For Sr (fcc), the pressure is sought at which the mean nearest-neighbour distance equals 4.18 Å within a tolerance of 0.01 Å. The calculations are done with PBEsol in Quantum ESPRESSO 7.5. Runs are possible at 0, 0.5, 1 and 1.5 GPa, and at no intermediate or other setting.

Starting at 1 GPa, the calculation gives 4.09 Å.

The current value is too low. It is known that pressure usually brings the atoms closer together, so the search continues with 0 GPa, which yields 4.18 Å.

The target is thus met within the tolerance, and the search concludes after two runs.